Search over the pressure for a target lattice parameter a of TiSiC2 (R3m)

To locate the pressure giving a lattice parameter a of 3.1558 Å (within 0.0030 Å) for TiSiC2 (R3m), a series of PBEsol calculations was run in GPAW 26.7.0. The grid of settings comprised 0, 3, 6 and 12 GPa only.

The initial setting was 0 GPa, giving 3.1733 Å. The value obtained so far was too high. Since pressure usually shortens the lattice parameters, the next run used 3 GPa, which gave 3.1569 Å. This was within the tolerance, and the search ended.